The task is to find which of 14 crystals of three elements comes to a transverse speed of sound of 3.712 km/s, allowing 0.200 km/s. The candidates are calculated with PET-MAD-S 1.6 in UPET, one at a time.

The table below lists the volume per atom of each candidate, taken from earlier calculations.

```
candidate         structure  volume per atom (Å³)
SrCaMg4              P6_3mc                 30.35
Al3SbAs2               P2/m                 20.10
CsPbI3               P4/mbm                 49.22
AlPtMo6               P-4m2                 15.34
Ga2CS                  R-3m                 13.06
Sc3GaN4              I4/mmm                 10.92
Ca3PCl3               Pm-3m                 26.26
Al4GaN5                 I-4                 10.63
Ir3TeSe5                 Cm                 20.55
CuAu2Sn                P4mm                 17.87
Y4P2Se3               P-43m                 32.01
Zr2SiN4               I-42d                 12.58
NaMgF3     cubic perovskite                 11.73
Zr4CN3                Pm-3m                 12.37
```

For crystals of three elements, previous calculations suggest that a larger volume per atom usually goes together with a smaller value of the transverse speed of sound. The search made use of this trend.

Ir3TeSe5 is calculated first, with a result of 2.190 km/s.

Since the result is below the target, a crystal with a smaller volume per atom is chosen next. This is Al4GaN5, whose volume per atom is 10.63 Å³, and it gives 5.749 km/s.

A linear estimate points to a volume per atom of about 16.31 Å³. Among the remaining crystals, AlPtMo6 is closest (15.34 Å³). For it, 3.262 km/s is found.

A straight line through the two latest results points to a volume per atom near 14.49 Å³. The remaining candidate closest to this is Ga2CS (13.06 Å³). The calculation yields 3.776 km/s.

With this value inside the tolerance, this crystal is the one that was looked for.